To find the share of S replaced by Se at which CuCSN (R3m) attains a mean nearest-neighbour distance of 1.502 Å, within 0.002 Å, we performed a series of PET-OMat-S calculations with UPET. Since runs are possible only at 0, 25, 50, 75 and 100 %, the answer is restricted to these values.

Starting at 0 %, we obtain 1.477 Å.

With the first run at the edge of the range giving too low a value, the search could continue in one direction only, and the run at 25 % then gave 1.487 Å.

The direction of the last step was correct, but its size was insufficient. A run further along, at 50 %, gives 1.498 Å.

Because the value moved towards the target but fell short, we went on to 75 %, where the calculation yields 1.508 Å.

The search ended without a suitable setting. The results for the neighbouring settings 50 % and 75 % bracket the target of 1.502 Å, but neither lies within the tolerance. The closer of the two is 50 %, at 1.498 Å, and linear interpolation between them places the target at about 60 %.